Using HSE06 in the unnamed plane-wave code, I searched for the thickness of a film with (101) faces at which BeO (P4_2/mnm) has a surface energy of 1.704 J/m², within 0.004 J/m². Keep in mind that calculations could only be done for 4.6, 7, 9.3 and 11.6 Å.

A first run at 9.3 Å yields 1.713 J/m². Since the value is too high and a single point gives no direction, I tried 11.6 Å next, which gives 1.715 J/m². That step went the wrong way, so the next run is at 7 Å, on the other side. It gives 1.703 J/m². That matches 1.704 J/m² within tolerance, so the search is done.

If you want to check the numbers, every run is in the table below, in the order of the steps above.

| thickness (Å) | surface energy (J/m²) |
|---|---|
| 9.3 | 1.713 |
| 11.6 | 1.715 |
| 7 | 1.703 |